The task is to find the biaxial strain in the (111) plane at which Cr3PtN (Pm-3m) has a maximum atomic spin moment of 0.676 μB. A deviation of 0.010 μB is allowed. Each run is a calculation with PBE, done in GPAW. Calculations are available only at 0, +1.2, +2.4 and +3.6 %.

We start at +1.2 %. The result is 0.494 μB. The value is below the target. We do not yet know the direction. A second run at +3.6 % gives 0.676 μB. This is within the tolerance, so the search ends.